### Worked problem: a target elastic constant C44 among crystals with the half-Heusler structure

Question: which of the 11 crystals with the half-Heusler structure reaches an elastic constant C44 of 13 GPa, within 2 GPa? It is answered by calculating one candidate at a time with SevenNet-0 in SevenNet. For each candidate, earlier calculations provide the volume per atom:

```
candidate  volume per atom (Å³)
KInPd                    28.001
CaMgGe                   26.165
AlInHg                   25.612
TiNiSb                   17.578
ErAgSn                   25.347
LuNiSb                   20.532
TiPtGe                   17.926
MgHgBi                   28.849
LuCdSn                   26.912
CoPtSi                   14.113
NiPtSi                   14.240
```

Earlier results for crystals with the half-Heusler structure show that those with a larger volume per atom mostly have a lower elastic constant C44. This guides the choice of the next candidate.

1. First comes LuCdSn. Its elastic constant C44 is 2 GPa.
2. To bring the value up, LuNiSb is taken next, since its volume per atom is smaller (20.532 Å³). The result is 30 GPa.
3. From the last two results, a linear estimate points to a volume per atom of about 24.406 Å³. Of the remaining crystals, ErAgSn, at 25.347 Å³, is nearest. It gives 21 GPa.
4. To bring the value down, CaMgGe is taken next, since its volume per atom is larger (26.165 Å³). The result is 17 GPa.

Based on the results so far and the search rule, the volume per atom of the wanted crystal should lie between 26.165 Å³ and 26.912 Å³. None of the untried candidates has a value there, so the search stops without a result. The closest value, 17 GPa, belongs to CaMgGe.